This entry seeks, among 10 crystals of space group I4/mmm, one with a density of 4.22 g/cm³, within 0.30 g/cm³. The density is calculated for one candidate at a time with PBEsol in VASP 6.6.1. Known values of mean atomic mass for all candidates are listed below.

```
candidate,mean atomic mass (u)
Ba2NbO4,62
Zr2HfC3,66
SrIn4,109
Ta4Ag,166
YAgPt2O4,81
LiCuO,29
Hf2GeO6,58
YCo2Ge2,70
YSc2In2N5,48
Hg4Pd5,148
```

Earlier results for crystals of space group I4/mmm show that those with a higher mean atomic mass mostly have a higher density. This guides the choice among the candidates.

The first candidate is Hf2GeO6, with a density of 9.55 g/cm³. Since the result exceeds the target, LiCuO follows, its mean atomic mass being lower at 29 u. The result is 4.27 g/cm³. The answer is LiCuO, whose result of 4.27 g/cm³ meets the target after two runs.